Screening crystals of two elements by mean nearest-neighbour distance

The task is to find, among 10 crystals of two elements, one whose mean nearest-neighbour distance is 1.9415 Å within 0.0100 Å. The mean nearest-neighbour distance comes from vdW-DF-cx calculations in VASP 6.6.1, run for one candidate at a time.

Here is the mean atomic mass for all candidates, which was known beforehand.

| candidate | structure | mean atomic mass (u) |
|---|---|---|
| SiSn | zinc blende | 73 |
| PtSe2 | CdI2 type | 118 |
| MoP | WC type | 63 |
| RhO2 | rutile | 45 |
| AlRu | CsCl type | 64 |
| ZrIr3 | Cu3Au type | 167 |
| Nb2Pd | P4/nmm | 97 |
| TaRu | CsCl type | 141 |
| NaIn3 | Cu3Au type | 92 |
| NiCu | P4/mmm | 61 |

The choice follows a trend seen in earlier results for crystals of two elements: those with a higher mean atomic mass mostly have a larger mean nearest-neighbour distance as well.

First up is NaIn3. Its mean nearest-neighbour distance comes out at 3.2889 Å. The result is above the target, so I moved to a crystal with a lower mean atomic mass, namely RhO2 at 45 u. It gives 1.9433 Å. The value is acceptably close to 1.9415 Å, which makes this crystal the answer.